# Adjustment of the strain normal to the plane of MoP (WC type) by biaxial strain in the (11-20) plane

At which biaxial strain in the (11-20) plane does the strain normal to the plane of MoP (WC type) come to 0.836 %, to within 0.200 %? Calculations with r2SCAN in the unnamed code are used to answer this. Calculations are available only at the following settings: -2, -1, +1 and +2 %.

The initial setting is -2 %, and the corresponding result is 1.679 %. So far the result is too high. It is known that a crystal that is stretched in a plane usually gets thinner across it. The search therefore moves to -1 %, which yields 0.794 %. The target is thus met at -1 %, with a value of 0.794 %. The search took two runs. An interpolation between the calculated points places the exact value of 0.836 % at roughly -1.05 %.